Among 10 crystals of the CsCl type, I look for one whose Debye temperature is 339.61 K within 8.00 K. Each candidate gets its own PET-OMAD-S calculation in UPET 0.3.1. From earlier calculations I already have the volume per atom for every candidate:

| candidate | volume per atom (Å³) |
|---|---|
| ReMo | 14.99 |
| ZrRu | 16.84 |
| BeCu | 9.47 |
| SrLi | 36.47 |
| VMo | 14.00 |
| BaCd | 35.79 |
| HfRu | 16.49 |
| SrHg | 29.98 |
| MgAu | 17.23 |
| LuHg | 23.15 |

The choice follows what earlier results show for crystals of the CsCl type, namely that the Debye temperature tends to fall as the volume per atom rises. The search begins with SrHg. Its Debye temperature is 161.64 K. That is too low, so I take a crystal with a smaller volume per atom next: HfRu, whose volume per atom is 16.49 Å³. It gives 344.64 K. This is the crystal I was looking for, so the search ends here.